**Finding among films that contain yttrium a crystal with a given surface energy**

This search looks among 8 films that contain yttrium for one whose surface energy equals 1.08 J/m², within 0.02 J/m². Candidates are calculated one after the other with CHGNet 0.3.0 in the chgnet package. For each candidate, the mean nearest-neighbour distance is already known from previous calculations and is listed below.

| candidate | crystal structure | film | mean nearest-neighbour distance (Å) |
|---|---|---|---|
| Y3Ru(100) | Pnma | 7.2 Å | 2.834 |
| YCrO3(001) | Pnma | 10.4 Å | 2.047 |
| YSn3(111) | Cu3Au type | 8.0 Å | 3.244 |
| LuYO3(11-20) | P3m1 | 7.2 Å | 2.141 |
| Y2ZnNiO6(11-20) | R-3 | 5.4 Å | 1.971 |
| YNi(010) | Pnma | 6.1 Å | 2.619 |
| YNi2B2C(100) | I4/mmm | 7.1 Å | 1.821 |
| LaYO3(11-20) | P3m1 | 5.7 Å | 2.233 |

Earlier results for films that contain yttrium show that those with a larger mean nearest-neighbour distance mostly have a lower surface energy. The next candidate is chosen with this in mind.

The first candidate is YSn3(111), with a calculated surface energy of 0.35 J/m². Because the value is too low, the search turns to Y2ZnNiO6(11-20), which has a smaller mean nearest-neighbour distance (1.971 Å). The calculation gives 0.64 J/m². The result is below the target. The search therefore moves to a crystal with a smaller mean nearest-neighbour distance, YNi2B2C(100) (1.821 Å), which gives 1.08 J/m². This value matches 1.08 J/m² within the tolerance, so this crystal is the one that was looked for.